Tuning the minimum direct gap of ZrHf3O8 (I-42m) by strain along [001] under uniaxial stress

The question is at which strain along [001] under uniaxial stress the minimum direct gap of ZrHf3O8 (I-42m) reaches 4.24 eV, within 0.02 eV. We answer it with PBEsol calculations in VASP. The runs can only be carried out at the following settings: -3, -2, -1 and 0 %.

We begin with -1 %, which yields 4.34 eV. That is too high. With one run we cannot tell which way to go, so a second run is made at 0 %. It gives 4.39 eV. Drawing a straight line through the last two results, we expect the target near -3.0 %. The closest setting we can use is -3 %. It gives 4.08 eV. The runs at -3 % and -1 % lie on either side of the target. A run at -2 %, between them, gives 4.23 eV. With this, the target of 4.24 eV is met within the tolerance, and the search stops. For reference, interpolation between the runs gives about -1.91 % for exactly 4.24 eV.